## The strain along [110] under uniaxial stress that gives LaAlO3 (cubic perovskite) a chosen uniaxial stress

The task is to find a strain along [110] under uniaxial stress for LaAlO3 (cubic perovskite). At that strain along [110] under uniaxial stress, the uniaxial stress should be -4.390 GPa, within 0.800 GPa. Calculations with CHGNet 0.3.0+D3(BJ) in the chgnet package answer this. The settings at which a calculation may be performed are restricted to -3, -1.5, +1.5 and +3 %.

At -3 %, the first run yields -8.733 GPa. So far the result was too low. It is known that more stretching needs more tensile stress. That pointed to -1.5 % as the next setting. The run gave -4.140 GPa. The value is close enough to the target. No further runs are needed. Exactly -4.390 GPa lies at about -1.58 %. This follows from interpolating between the runs.